Finding the biaxial strain in the (001) plane that gives Ga3AlN4 (Pm) the wanted density

This memo tracks a search on Ga3AlN4 (Pm). The biaxial strain in the (001) plane is varied until the density is 5.30 g/cm³ within 0.01 g/cm³. All runs use PBE in VASP. We can run at -2.25, -1.5, -0.75 and 0 % and at no other setting.

Run 1 at 0 % gives 5.28 g/cm³. The last result was too low. The next step follows because stretching a crystal usually lowers its density. It is −1.5 %, which gives 5.40 g/cm³. Bracket: −1.5 % to 0 %. Next setting inside the bracket: −0.75 %. Result: 5.34 g/cm³. No setting meets the tolerance. The target 5.30 g/cm³ lies between the results for −0.75 % and 0 %, two neighbouring settings. Neither is close enough. The nearest is 0 %, with 5.28 g/cm³. A straight line between the two results reaches the target at about −0.25 %.

For reference, each run is listed below in sequence.

| strain (%) | density (g/cm³) |
|---|---|
| 0 | 5.28 |
| −1.5 | 5.40 |
| −0.75 | 5.34 |